Which of these 8 films that contain europium has a surface energy of 1.0 J/m², within 0.1 J/m²? We calculate the surface energy one candidate at a time with PBEsol in the unnamed plane-wave code.

From previous calculations we know the mean nearest-neighbour distance for every candidate. Here they are:

```
candidate         crystal structure    film  mean nearest-neighbour distance (Å)
EuAl2GaAs(11-20)               P3m1   8.5 Å                                2.617
EuCd2As2(0001)                P-3m1  21.3 Å                                2.747
EuIn2Bi2(10-10)               P-3m1   9.2 Å                                3.051
EuO(110)                  rock salt   3.5 Å                                2.224
EuMnCoAs2(100)                I-4m2   7.9 Å                                2.417
EuFe2As2(101)                I4/mmm   7.4 Å                                2.411
EuZn2P2(11-20)                P-3m1   6.0 Å                                2.474
EuB6(110)                     Pm-3m  11.7 Å                                1.846
```

In earlier results for films that contain europium, those with a larger mean nearest-neighbour distance have tended to show a lower surface energy, and we use that to choose the next candidate.

We began with EuFe2As2(101), whose surface energy comes out at 1.5 J/m².

To bring the value down to the target, we chose a crystal with a larger mean nearest-neighbour distance, namely EuAl2GaAs(11-20) at 2.617 Å. The result is 0.8 J/m².

A linear estimate from the last two results points to a mean nearest-neighbour distance near 2.558 Å. The nearest remaining candidate is EuZn2P2(11-20) (2.474 Å), which gives 0.9 J/m².

This crystal meets the target of 1.0 J/m², which completes the search.